Which of the 8 crystals of space group Ima2 that contain nitrogen reaches a lattice parameter b of 8.72 Å, within 0.05 Å? The candidates are calculated in turn with PET-MAD-S 1.6, using UPET 0.3.1. The candidates and their known mean atomic mass are as follows.

```
candidate	mean atomic mass (u)
MgZrN2	35.9
B2PN	16.7
ZnSnN2	53.0
RbYCdN2	63.0
ZnGeN2	41.5
ZrZnN2	46.2
ZnSiN2	30.4
ZrSnN2	59.5
```

In earlier results for crystals of space group Ima2 that contain nitrogen, the mean atomic mass and the lattice parameter b mostly rise together: a higher mean atomic mass goes with a larger lattice parameter b. This is used to select the next candidate.

For MgZrN2, taken first, the result is 8.25 Å. Too low. We move to a higher mean atomic mass and take ZrZnN2, whose mean atomic mass is 46.2 u. The result is 8.29 Å. Since the value lies below the target, ZnSnN2 follows, with its higher mean atomic mass of 53.0 u. It yields 8.16 Å. The calculation for ZnSnN2 does not follow the rule of thumb, since it moved away from the target. The mean atomic mass alone is therefore not decisive, and the search continues. Since the value lies below the target, RbYCdN2 follows, with its higher mean atomic mass of 63.0 u. It yields 8.70 Å. The result falls within the tolerance, and the search among the crystals stops here after four runs.